The question is which of 16 crystals that contain selenium reaches a minimum direct gap of 1.4 eV, with a tolerance of 0.2 eV. PBEsol+D3(BJ) calculations in GPAW 26.7.0 test one candidate at a time. Geometries come from a prior relaxation with r2SCAN+D3(BJ).

Already available for each candidate is its mean atomic mass, as follows.

| candidate | structure | mean atomic mass (u) |
|---|---|---|
| Al2TeSe | P-6m2 | 65.13 |
| SiSeS | P3m1 | 46.37 |
| Ga4In4Se7S | P3m1 | 82.69 |
| InSe | P-6m2 | 96.90 |
| Bi2Se2O | P4/nmm | 118.38 |
| BeSe | zinc blende | 43.99 |
| Ga4Se3S | P3m1 | 68.48 |
| H2SeO3 | P1 | 21.50 |
| GeAsSe | Pnna | 75.51 |
| GeSn2Se5S | Cm | 81.89 |
| GaIn3Se4 | P3m1 | 91.26 |
| Ga2InTeSe2 | Cm | 89.97 |
| GaIn5Se4S2 | Cm | 85.32 |
| BiSbSe3 | Cm | 113.53 |
| H3SeC4 | P2_1/c | 16.25 |
| Ga8Te2Se3S3 | Cm | 71.63 |

Within crystals that contain selenium, mean atomic mass and minimum direct gap mostly move in opposite directions in earlier results, with a higher mean atomic mass giving a smaller minimum direct gap. This guides which candidate comes next.

Calculated first, InSe gives a minimum direct gap of 0.3 eV. Since the value is too low, Ga8Te2Se3S3 follows, with its lower mean atomic mass of 71.63 u. The result is 0.9 eV. The last two results, joined by a straight line, suggest a mean atomic mass of about 50.57 u. Among the remaining crystals, SiSeS at 46.37 u is closest. It gives 1.5 eV. It is therefore the crystal that was sought, and no further candidates need checking.